Calculations with PBEsol (GPAW 26.7.0) were used to establish which share of S replaced by P brings the gap between filled and empty levels of InS (sheet) to 2.00 eV, with a tolerance of 0.10 eV. Runs are restricted to 0, 5.56, 12.5 and 25 %.

At 12.5 %, the initial value is 0.03 eV. Because the value is too low and one point alone gives no direction, the next run is placed at 25 %. It yields 0.00 eV. Because the previous change moved the result away from the target, the setting is taken to the opposite side, 0 %, giving 1.94 eV. The result meets the target of 2.00 eV within the tolerance, which ends the search.